The minimum direct gap of KMgF3 (cubic perovskite) depends on the biaxial strain in the (110) plane. Target: 7.113 eV, tolerance 0.010 eV. Each run is a PBE calculation in SIESTA. We can run at -1, -0.5, 0, +0.5 and +1 % and at no other setting.

At +1 %, the first calculation gives 7.049 eV. Run one was made at an extreme setting and came out too low. That leaves settings on one side only. 0 % is next, with a result of 7.179 eV.

A straight line through the last two runs reaches the target at about +0.51 %. The nearest available setting is +0.5 %. It gives 7.114 eV. That meets the target of 7.113 eV within the tolerance. No further runs are needed.